The question now is at which strain along [100] under uniaxial stress the volume per atom of K2MnS2 (Ibam) reaches 26.656 Å³, to within 0.010 Å³. I answer it with MACE-MPA-0+D3(BJ) calculations in MACE. My calculations are limited to the following settings: -1.6, -0.8, 0, +0.8 and +1.6 %.

Starting at 0 %, I find 26.766 Å³. I have a value that is too high. Because stretching a crystal usually gives it more volume, the next setting to try is -1.6 %, and it yields 26.654 Å³. So the target is met at -1.6 %, with 26.654 Å³, after two runs. Interpolating between the runs, I would expect exactly 26.656 Å³ at about -1.571 %.